## GaB5P6 (Cm): finding the biaxial strain in the (001) plane that gives a chosen band gap

Which biaxial strain in the (001) plane brings the band gap of GaB5P6 (Cm) to 0.65 eV, within 0.01 eV? Calculations with GFN1-xTB, carried out in tblite 0.8.0, settle this. The available runs are limited to -0.75, 0, +0.75 and +1.5 %.

A first calculation at 0 % gives 0.59 eV. With the value below the target, a probe at +0.75 % follows. It returns 0.49 eV. A linear estimate from the last two runs puts the target near -0.45 %. We run at -0.75 %, the closest available setting, and obtain 0.65 eV. The result falls within the tolerance around the target. The search is complete after three runs.